For Ta2O5 (Pmmn), the lattice parameter a depends on the share of Ta replaced by V. This search finds the share of Ta replaced by V that gives a lattice parameter a of 3.8747 Å, within 0.0003 Å. The calculations are done with SevenNet-0 in SevenNet 0.13.0. Runs are possible only at the following settings: 0, 6.25, 12.5 and 25 %.

The search starts at 12.5 %. The result is 3.8657 Å. This value is too low. A single run does not show which direction raises it. A second run is therefore made at 6.25 %. It gives 3.8745 Å. The target of 3.8747 Å is reached within the tolerance. The search stops after two runs.